### Which of the crystals of space group P-4m2 has the volume per atom we need

The question for this entry: which of 12 crystals of space group P-4m2 has a volume per atom of 28.7 Å³, within 0.7 Å³? We calculate the volume per atom with SevenNet-l3i5 in SevenNet, one candidate at a time.

We have the mean atomic mass for all candidates in hand. Here it is.

| candidate | mean atomic mass (u) |
|---|---|
| Sc3AgAs2Se2 | 69 |
| GaAlAs2 | 62 |
| LiIn3P2Te2 | 84 |
| ZrGeO4 | 38 |
| MnCoCu3Pd3 | 78 |
| VFeNi3Pd3 | 75 |
| GaAlSb2 | 85 |
| ScAlN2 | 25 |
| Be2TeSe | 56 |
| GaAlP2 | 40 |
| InNiSb2 | 104 |
| Zn2Co2Ru2SiGe | 69 |

A useful guide for crystals of space group P-4m2: in earlier results, a higher mean atomic mass mostly came with a larger volume per atom. We choose candidates with this in mind.

Our first calculation is for MnCoCu3Pd3: 13.5 Å³. Below target, so we go to InNiSb2, whose mean atomic mass is higher at 104 u. Result: 28.2 Å³. That is close enough to 28.7 Å³, and this crystal is the one we were after.